To find the biaxial strain in the (10-10) plane at which the in-plane stress of YZnGaO4 (R3m) is 3.886 GPa, within 0.400 GPa, I ran a series of calculations with PBEsol in Quantum ESPRESSO. I should add that I can only run the calculations at -1.6, -0.8, +0.8 and +1.6 % and at nothing in between.

I started at -1.6 % and got -3.869 GPa. Since the value was too low and more stretching needs more tensile stress, the sensible next step was -0.8 %. It gave -1.842 GPa. From a linear estimate based on the last two runs, the target should lie near +1.46 %, so I went to the nearest available setting, +1.6 %, and got 3.649 GPa. Since this lies within the tolerance, the search was complete after three runs.